The question in this part is which of 11 crystals that contain strontium has an elastic constant C13 of 85.0 GPa, within 3.0 GPa, where the elastic constant C13 is calculated for one candidate at a time with MACE-MPA-0 in MACE 0.3.16. From earlier calculations, the formation energy is available for every candidate, as shown in the following table.

| candidate | structure | formation energy (eV/atom) |
|---|---|---|
| K5Sr2Bi3 | I4/mmm | -0.527 |
| BaSr2Ti3O9 | P-3m1 | -3.267 |
| SrCaO2 | P-3m1 | -2.851 |
| Sr3NbAlO7 | I4mm | -3.024 |
| SrCaO2 | P-6m2 | -2.851 |
| Sr3SO2 | P-3m1 | -2.518 |
| Sr2GaSbO6 | P4/mmm | -2.335 |
| SrCaCd2O4 | P4/mmm | -1.855 |
| SrMnPbBi | I4/mmm | -0.174 |
| Ba2SrBiP | P4/mmm | -0.909 |
| SrC2 | I4/mmm | -0.067 |

Previous results for crystals that contain strontium reveal a tendency for a higher formation energy to accompany a lower elastic constant C13, and the candidates were chosen with this in mind.

1. The first calculation was done for SrCaO2 (P-3m1), and the result is 23.6 GPa.
2. The result is too low, which points to a lower formation energy. The next candidate is therefore BaSr2Ti3O9, with a formation energy of -3.267 eV/atom, and it gives 97.3 GPa.
3. The last two results give a straight line that reaches the target at a formation energy of roughly -3.198 eV/atom, and Sr3NbAlO7, whose formation energy of -3.024 eV/atom is nearest among those left, gives 84.5 GPa.

Since this result lies within the tolerance, this crystal is the one being looked for, and the search was complete after three runs.